## Selecting among crystals of space group R3c by band gap

Which of the 12 crystals of space group R3c has a band gap of 4.0 eV? A result within 0.2 eV is accepted, and the band gap is obtained for each candidate separately from rSCAN calculations in VASP 6.6.1. Before the values were computed, the structures were relaxed with PBE.

The following table gives the known mean atomic mass of every candidate.

| candidate | mean atomic mass (u) |
|---|---|
| Zr3PC | 63.33 |
| ScAlO3 | 23.99 |
| NaNbO3 | 32.78 |
| LuAlO3 | 49.99 |
| ScInO3 | 41.55 |
| Zr3CN | 59.94 |
| GaInO3 | 46.51 |
| AlGaO3 | 28.94 |
| NaTaO3 | 50.39 |
| AlInO3 | 37.96 |
| LiNbO3 | 29.57 |
| LiTaO3 | 47.18 |

Among crystals of space group R3c, a higher mean atomic mass has mostly been found to go with a smaller band gap. The choice of candidates is guided accordingly. The first candidate chosen is NaTaO3. Its band gap is calculated as 3.1 eV. The value lies below the target. A candidate with a lower mean atomic mass is therefore needed, and ScInO3, with 41.55 u, is calculated, giving 3.2 eV. A value below the target calls for a crystal with a lower mean atomic mass. The choice falls on AlInO3 (37.96 u), which yields 2.9 eV. The result for AlInO3 has moved away from the target, contrary to the rule of thumb, so the mean atomic mass is evidently not all that matters. The search is nevertheless continued. As the result is too low, LiNbO3 is taken next, its mean atomic mass of 29.57 u being lower. The calculation gives 3.9 eV. This crystal meets the target within the tolerance, and no further candidates are examined after four runs.